## Tuning the mean nearest-neighbour distance of NaLiS2 (P6_3/mmc) through the biaxial strain in the (0001) plane

The question is at what biaxial strain in the (0001) plane the mean nearest-neighbour distance of NaLiS2 (P6_3/mmc) equals 2.4386 Å, give or take 0.0030 Å. Each run is a PET-OMAD-S calculation in UPET. Calculations can be done at -3, -1.5, 0, +1.5 and +3 % and at no other setting.

Run one is at 0 % and yields 2.4246 Å. So far the result is too low. We know that stretching a crystal usually moves its atoms apart. That points to +3 %, which gives 2.4530 Å.

The last two runs, joined by a straight line, point to about +1.5 %. So the next run is at +1.5 %, the nearest setting available, and it gives 2.4389 Å. That matches 2.4386 Å within the tolerance, so no more runs are needed.